Matching a target maximum zone-centre phonon frequency without LO shift within a set of crystals that contain iodine

The task is to pick, from 8 crystals that contain iodine, a crystal whose maximum zone-centre phonon frequency without LO shift is 292 cm⁻¹, within 20 cm⁻¹. The maximum zone-centre phonon frequency without LO shift is computed with PBE+D3(BJ) in VASP, one candidate after another.

Earlier calculations give the mean nearest-neighbour distance for every candidate, listed below.

| candidate | structure | mean nearest-neighbour distance (Å) |
|---|---|---|
| Sn2I3Br | P3m1 | 3.126 |
| CdHgI2Br2 | P-4m2 | 2.742 |
| Sb2S2IBr | Pmn2_1 | 2.682 |
| AgSbI4 | P3m1 | 3.047 |
| AlIO | Pmmn | 2.156 |
| HgPbI4 | R-3m | 3.140 |
| LuScI2O2 | P4mm | 2.509 |
| SnPI | P3m1 | 2.781 |

Among crystals that contain iodine, the earlier results show a trend: a larger mean nearest-neighbour distance mostly comes with a lower maximum zone-centre phonon frequency without LO shift. This tells us where to look.

The first candidate is AgSbI4, with a maximum zone-centre phonon frequency without LO shift of 164 cm⁻¹. Since the result is too low, I moved to a crystal with a smaller mean nearest-neighbour distance, namely SnPI (2.781 Å), which gives 288 cm⁻¹. With this result the crystal counts as a match for 292 cm⁻¹, and no further candidates need to be checked.